The aim is to find the strain along [001] under uniaxial stress at which the minimum direct gap of InTlBrCl (P4mm) reaches 3.12 eV within 0.01 eV. Each run uses PBE0 in the unnamed code. Structure relaxation had been done separately with PBE. Only the settings -1, 0, +1 and +2 % are available for calculation.

The first run, at 0 %, gives 3.09 eV. The result is below the target. A second run at +1 % is needed to find the direction. It gives 3.13 eV. The deviation from 3.12 eV is within the tolerance. In total, the search took two runs.